Here is the search for a maximum zone-centre phonon frequency without LO shift of 595.25 cm⁻¹, within 10.00 cm⁻¹, among 10 crystals of space group P3m1. Each candidate was calculated in turn with r2SCAN+rVV10 in VASP 6.6.1. From calculations done before, the volume per atom of each candidate is as follows:

| candidate | volume per atom (Å³) |
|---|---|
| MgCdHgS3 | 24.424 |
| TiSiC2 | 11.625 |
| Hf2TeSe2S | 25.784 |
| MgCdHgSe3 | 27.901 |
| WSnSe2S2 | 21.925 |
| Ga3InSe3S | 24.860 |
| Pt2TeSe2S | 21.598 |
| W2TeSe3 | 21.921 |
| MgCdHgTe3 | 34.362 |
| Hf3Se5S | 24.696 |

To choose, I relied on what earlier results show for crystals of space group P3m1: where the volume per atom is larger, the maximum zone-centre phonon frequency without LO shift is mostly lower.

W2TeSe3 came first and gave 302.00 cm⁻¹.

To bring the value up, I chose TiSiC2, with a smaller volume per atom of 11.625 Å³, and it gave 751.19 cm⁻¹.

That is too high, so the next candidate needed a larger volume per atom: Pt2TeSe2S, with 21.598 Å³. It gave 307.03 cm⁻¹.

Unfortunately, the search ended without finding it. What the results and the search rule point to is a volume per atom between 11.625 Å³ and 21.598 Å³, and there is no untested candidate left in that range. The closest value was that of TiSiC2, at 751.19 cm⁻¹.